The aim was to find the thickness of a film with (0001) faces at which the mean nearest-neighbour distance of SiO2 (P3_221) reached 1.598 Å within 0.001 Å. This was determined from CHGNet 0.3.0 calculations in the chgnet package. The grid of settings comprised 5.5, 7.4, 9.2 and 11 Å only.

A first calculation was made at 11 Å and gave 1.601 Å. Since the result from the extreme setting used first was too high, all remaining candidates lay on one side of it. The run with 7.4 Å followed and yielded 1.589 Å. The target was bracketed by 7.4 Å and 11 Å, and a run at 9.2 Å in between gave 1.597 Å. The value was within the tolerance, and the search was complete after three runs.